Using MACE and MACE-MPA-0, the mean nearest-neighbour distance of 12 crystals that contain oxygen is calculated one candidate at a time until a value of 2.0142 Å within 0.0200 Å is found.

The mean atomic mass is already known for each candidate and is listed below.

| candidate | mean atomic mass (u) |
|---|---|
| TiNbNO3 (P2_1) | 33.8 |
| LuPb2AsO6 (P4/mmm) | 76.0 |
| BaSn2PbO6 (Amm2) | 67.8 |
| NaZr2BiO6 (Fm-3m) | 51.0 |
| Lu2Pb2O7 (Fd-3m) | 79.7 |
| NaLiO (P6_3/mmc) | 15.3 |
| AlB5O (C2/m) | 13.9 |
| SiO2 (P3_221) | 20.0 |
| ZnGeO3 (R-3) | 37.2 |
| MgAl2SnO6 (R32) | 29.3 |
| SrLaNb2O6 (I-42m) | 50.8 |
| Zr2TaGeO8 (P-4m2) | 47.0 |

Among crystals that contain oxygen, a higher mean atomic mass has mostly gone with a larger mean nearest-neighbour distance in earlier results. The choice of candidate is guided by this.

The search starts with LuPb2AsO6, which gives 2.1339 Å.

A lower mean atomic mass is sought because the last value is too high. The candidate BaSn2PbO6 (67.8 u) is taken and gives 2.1944 Å.

Contrary to the rule of thumb, the value for BaSn2PbO6 lies further from the target. The mean atomic mass is therefore not the only factor, and the search goes on. As the last value lies above the target, SrLaNb2O6, with a lower mean atomic mass of 50.8 u, follows. It yields 2.1674 Å.

With the result too high, TiNbNO3 is calculated next, as its mean atomic mass of 33.8 u is lower. The value obtained is 1.9824 Å.

A straight line through the last two results puts the target at a mean atomic mass of about 36.7 u. Of the remaining candidates, ZnGeO3 comes nearest (37.2 u) and gives 1.9241 Å.

For ZnGeO3, the result departs from the target, against the expected tendency. This shows that more than the mean atomic mass is involved. The search proceeds. With the result too low, Zr2TaGeO8 is calculated next, as its mean atomic mass of 47.0 u is higher. The value obtained is 2.0147 Å.

This result is close enough to 2.0142 Å, and the crystal is taken as the one sought. In total, six runs were made.